# Screening nitrogen interstitials for a chosen value of defect formation energy

I looked for a crystal among 16 nitrogen interstitials whose defect formation energy is 3.3 eV, allowing 0.2 eV either way, using SevenNet-0 in SevenNet 0.13.0 on one candidate at a time.

The maximum shift of a host atom of each candidate is known from earlier calculations:

| candidate | crystal structure | defect | max. shift of a host atom (Å) |
|---|---|---|---|
| IrO2 | P4_2/mnm | N interstitial, cell of 25 atoms | 1.1 |
| GaN | zinc blende | N interstitial, cell of 33 atoms | 0.6 |
| Nb3Sn | Pm-3n | N interstitial, cell of 33 atoms | 0.2 |
| TaNbP4 | Cm | N interstitial, cell of 37 atoms | 0.1 |
| Ti2N | P4_2/mnm | N interstitial, cell of 25 atoms | 0.1 |
| ZrC | rock salt | N interstitial, cell of 33 atoms | 0.6 |
| LaAuGe | P6_3mc | N interstitial, cell of 25 atoms | 0.4 |
| HfTiMo2Si4 | Pm | N interstitial, cell of 33 atoms | 0.2 |
| Hf5CN4 | I4/m | N interstitial, cell of 31 atoms | 0.4 |
| WMo2C3 | P-6m2 | N interstitial, cell of 25 atoms | 0.5 |
| VAl3 | I4/mmm | N interstitial, cell of 37 atoms | 0.1 |
| BC2N | P222_1 | N interstitial, −0.8% biaxial strain in the (010) plane, cell of 65 atoms | 0.6 |
| Al8CoCuRu2 | P4/mmm | N interstitial, cell of 25 atoms | 0.2 |
| Cu2Ir | CdI2 type | N interstitial, −1.5% biaxial strain in the (0001) plane, cell of 28 atoms | 0.2 |
| Al2PN | R3m | N interstitial, −1.5% biaxial strain in the (0001) plane, cell of 29 atoms | 0.9 |
| Al2GaInN4 | P-42m | N interstitial, cell of 33 atoms | 0.6 |

Among nitrogen interstitials, a larger maximum shift of a host atom has mostly gone with a higher defect formation energy in earlier results, so I let that guide which candidate to try.

My first calculation is for the N interstitial in TaNbP4. The result is 1.4 eV. Too low, so I move to a larger maximum shift of a host atom and pick the N interstitial in LaAuGe (0.4 Å). The result is −0.5 eV. The N interstitial in LaAuGe did not behave as the rule of thumb predicts and moved the value away from the target. I conclude that the maximum shift of a host atom is not everything and continue. To bring the value up I go to a larger maximum shift of a host atom: the N interstitial in IrO2 at 1.1 Å gives 3.4 eV. This is the crystal I was looking for.